The task is to bring the minimum direct gap of MoS2 (R3m) to 2.278 eV, within 0.020 eV, by changing the number of layers. Each run is an HSE06@PBE calculation in GPAW. We did not relax the structures again. They had been relaxed with PBE+D3(BJ) before. The choice is limited to 1, 2, 3 and 5 layers. A run at a setting in between is not possible.

Our first calculation is at 5 layers. It yields 2.122 eV. The first run used the setting at one end of the range, and its result was too low. Only settings on one side remain. The next run uses 2 layers and gives 2.358 eV.

The target lies between the results at 2 layers and 5 layers. So we try 3 layers, which lies between them. It gives 2.280 eV. That is within the tolerance, so the search stops here.